Searching crystals that contain lanthanum for a target formation energy

The question here is which of 9 crystals that contain lanthanum has a formation energy of -3.0614 eV/atom, within 0.0900 eV/atom. The formation energy is calculated with MACE-MPA-0 in MACE, one candidate at a time.

We already have the volume per atom of every candidate from earlier calculations. These values are:

```
candidate   structure  volume per atom (Å³)
NaLaTi2O6        Pmm2                  12.0
NaLaPb2O6      P4/mmm                  15.3
ThLaZn4          Pmma                  22.1
LaCeTeO2         I4mm                  21.7
LaYAl2O6         Pmma                  10.8
Sr2LaTaAs4       C2/m                  26.7
La2TiCuSe6      Fm-3m                  23.9
Ba2LaTaO6        C2/m                  16.6
LaInPdO4         I4mm                  13.7
```

In earlier results for crystals that contain lanthanum, the formation energy was mostly higher when the volume per atom was larger. The next candidate is chosen with this in mind.

We start with Sr2LaTaAs4. Its formation energy is -0.9659 eV/atom. The value is too high, which points to a smaller volume per atom. The next choice, Ba2LaTaO6 at 16.6 Å³, yields -3.2537 eV/atom. Since the value falls short of the target, LaCeTeO2 was taken next because of its larger volume per atom of 21.7 Å³. The result is -3.0328 eV/atom. That matches the target of -3.0614 eV/atom, so this crystal is the one sought.